Screening crystals of space group P-4m2 that contain sulfur for minimum direct gap

Among 14 crystals of space group P-4m2 that contain sulfur, one with a minimum direct gap of 3.7 eV within 0.1 eV is sought. Candidates are calculated one after another using HSE06 in VASP. The geometries used here come from an earlier relaxation with r2SCAN.

For each candidate, the mean atomic mass is available in advance:

```
candidate,mean atomic mass (u)
Pb2SeS,131.4
ZrSnS4,56.4
ZnBeS2,34.6
Zn3CdS4,54.6
TiSnS4,49.1
CuInS2,60.6
In3CuSb2S2,89.5
HfSnS4,70.9
YCuS2,54.1
ZnSnS2,62.1
ScCuS2,43.2
Be2SeS,32.3
Ca2SeS,47.8
PtSnS4,73.7
```

For crystals of space group P-4m2 that contain sulfur, previous results show a smaller minimum direct gap in most cases where the mean atomic mass is higher. This relation directs the search. YCuS2 is taken first and gives 3.0 eV. A result below the target calls for a crystal with a lower mean atomic mass. The next candidate, ScCuS2 (43.2 u), gives 3.1 eV. As the result falls short of the target, the next candidate has a lower mean atomic mass. This is Be2SeS, at 32.3 u, which gives 3.7 eV. This crystal is therefore the one sought, and the search ends.